# Locating the thickness of a film with (001) faces at which CrB (Cmcm) reaches a target net spin moment per atom

The target is a net spin moment per atom of 0.11 μB for CrB (Cmcm), with a tolerance of 0.01 μB. We vary the thickness of a film with (001) faces and calculate each setting with PBEsol in the unnamed code. Only the settings 4.3, 10.1, 15.9 and 21.7 Å can be computed, and the search is restricted to these values.

We start at 21.7 Å and obtain 0.08 μB.

Because the first run already sat at the end of the range and came out too low, every remaining setting lies on one side of it. We therefore continued with 15.9 Å and obtained 0.11 μB.

Since this is within the tolerance, we stop here.